The aim is to find the biaxial strain in the (001) plane at which ZrHfGe2O8 (I-4) attains a minimum direct gap of 4.20 eV (tolerance 0.03 eV). Calculations with PBE in VASP are used to answer this. Only the settings -2, -1, 0, +1 and +2 % are accessible to the calculations.

At +2 %, the initial calculation yields 3.68 eV. An extreme setting was used for the first run, and the resulting value fell short of the target. The remaining settings all lie on one side of it. Of these, +1 % came next and gave 3.86 eV. A straight line through the last two runs reaches the target at about -0.9 %. The nearest available setting, -1 %, gives 4.21 eV. This meets the target within the tolerance. The search concludes after three runs.